At what strain along [001] under uniaxial stress does the volume per atom of Cs2PtCl6 (Fm-3m) reach 33.147 Å³, to within 0.020 Å³? We answer this with calculations using PBE in the unnamed code. Calculations can only be run at the following settings: -1.5, -0.75, 0, +0.75 and +1.5 %.

Starting at 0 %, we obtain 33.032 Å³.

Our value is too low. It is known that stretching a crystal usually gives it more volume, so the search continues with +0.75 %. This gives 33.143 Å³. This result is close enough to the target, so no further runs are needed.